Goal for CdSe (zinc blende): find the thickness of a film with (110) faces at which its band gap reaches 1.36 eV, within 0.02 eV. We calculate this with PBE in GPAW. The available settings are limited to 6.6, 8.8, 11 and 13.2 Å, and the answer must be sought among these.

First run at 13.2 Å: 1.12 eV.

Since the first run already used an extreme setting and its value was too low, the search can only move one way. 8.8 Å is next and gives 1.35 eV.

This falls within the tolerance of the target, and the search ends after two runs.